Which biaxial strain in the (001) plane brings the density of WClO2 (P4/mmm) to 6.054 g/cm³, within 0.010 g/cm³? Calculations with LDA in VASP can answer this. Runs are possible at -0.8, 0, +0.8 and +1.6 % and at no other settings.

At 0 %, the calculation gives 6.132 g/cm³. Because stretching a crystal usually lowers its density, and the current value is too high, the appropriate next step is +0.8 %. The run there gives 6.051 g/cm³. This agrees with 6.054 g/cm³ within the tolerance, so no further runs are needed. If one interpolates between the runs, a value of exactly 6.054 g/cm³ corresponds to about +0.770 %.